For TaC (rock salt), the biaxial strain in the (111) plane is sought that gives a Fermi velocity of 10.54 ×10⁵ m/s to within 0.01 ×10⁵ m/s. Each setting is evaluated with LAK in VASP. Calculations are available only at -3.6, -2.4, -1.2 and 0 %, so the question can be answered only for these settings.

For the first run, at 0 %, the value obtained is 10.39 ×10⁵ m/s. Because the opening run at the extreme end of the range already produced a value below the target, the search could move in one direction only. At -1.2 % the result was 10.47 ×10⁵ m/s.

A linear estimate based on the last two results gives about -2.2 %. At -2.4 %, the nearest available setting, the value is 10.54 ×10⁵ m/s. Since the target of 10.54 ×10⁵ m/s is met within the tolerance, the search stops here.